### Selecting a crystal from films that contain germanium by its electron affinity

The aim of this numerical experiment is to find, among 11 films that contain germanium, one whose electron affinity is 3.41 eV within 0.07 eV. The electron affinity is calculated with PBEsol in VASP, one candidate at a time.

Values of the mean nearest-neighbour distance from earlier calculations are available for all candidates and are listed below.

<table>
<tr><th>candidate</th><th>crystal structure</th><th>film</th><th>mean nearest-neighbour distance (Å)</th></tr>
<tr><td>GeSnO4(001)</td><td>I4_1/a</td><td>10.7 Å</td><td>1.8609</td></tr>
<tr><td>Tl2FeGeTe4(100)</td><td>I-42m</td><td>12.3 Å</td><td>2.7890</td></tr>
<tr><td>In2Ge2O7(110)</td><td>C2/m</td><td>5.2 Å</td><td>1.8264</td></tr>
<tr><td>TiGeO4(100)</td><td>Pmn2_1</td><td>5.8 Å</td><td>1.8057</td></tr>
<tr><td>ZrGeO4(010)</td><td>Cmmm</td><td>6.7 Å</td><td>1.9101</td></tr>
<tr><td>SiGeO4(100)</td><td>P-42_1m</td><td>6.5 Å</td><td>1.7650</td></tr>
<tr><td>Mg4SiGe(11-20)</td><td>R-3m</td><td>4.5 Å</td><td>2.6829</td></tr>
<tr><td>Cd3Hg2Ge5N10(11-20)</td><td>–</td><td>8 Å, Hg at the surface</td><td>1.9062</td></tr>
<tr><td>PbGeO3(001)</td><td>C2/m</td><td>20.1 Å</td><td>1.9475</td></tr>
<tr><td>GePb2C(11-20)</td><td>R3m</td><td>4.0 Å</td><td>2.3326</td></tr>
<tr><td>Ge2SnN4(010)</td><td>P2_1/m</td><td>4.8 Å</td><td>1.8320</td></tr>
</table>

Since earlier results for films that contain germanium show a smaller electron affinity mostly accompanying a larger mean nearest-neighbour distance, this relation serves as a guide in the search.

We begin with In2Ge2O7(110), and the calculation gives 5.83 eV. The result is above the target, so we continue with Mg4SiGe(11-20), a candidate with a larger mean nearest-neighbour distance (2.6829 Å), and obtain 3.41 eV. This lies within the tolerance around the target of 3.41 eV, so this crystal is the one sought, found after two runs.